## Finding the biaxial strain in the (001) plane that gives B2PN (P-4m2) a chosen isotopically pure lattice thermal conductivity at 300 K

We want to find the biaxial strain in the (001) plane at which B2PN (P-4m2) has an isotopically pure lattice thermal conductivity at 300 K of 57.63 W/(m K), give or take 3.00 W/(m K). To get there we run PET-OMat-S calculations in UPET 0.3.1. The settings we can run are 0, +0.8, +1.6 and +2.4 %, and those are the only ones available to us.

First we try 0 %. The result is 99.54 W/(m K). Starting at the edge of the available settings gave a value above what we want. Nothing lies past that edge, so the search can only continue inward, with +1.6 %. That run gives 55.68 W/(m K). This is close enough to 57.63 W/(m K), and we can stop after two runs.